The target here is a volume per atom of 15.48 Å³ for TiSi3Sn2O12 (P2), accepted within 0.04 Å³. Runs at different values of the biaxial strain in the (100) plane are calculated with PET-MAD-S 1.6 in UPET 0.3.1 until one meets it. No run can be made at settings other than -1, 0, +1 and +2 %.

Starting at 0 %, the calculation returns 15.23 Å³.

Because stretching a crystal usually gives it more volume, and the value so far is too low, the workflow moves to +1 %. This run gives 15.46 Å³. With this result inside the tolerance, the workflow stops, having used two runs in total.